Target formation energy of PtW3 (Pm-3n): scan in share of W replaced by Ta

For PtW3 (Pm-3n), the share of W replaced by Ta is varied until the formation energy is within 0.02 eV/atom of −0.06 eV/atom. All runs use r2SCAN in VASP. Runs exist for 0, 16.7, 66.7, 83.3 and 100 % only. Other settings are not covered.

At 83.3 %, the first calculation yields −0.38 eV/atom. Below target, direction unknown. Next run at 16.7 %: −0.05 eV/atom. This is within the tolerance, and the search ends. Interpolation between runs places exactly −0.06 eV/atom at about 18.7 %.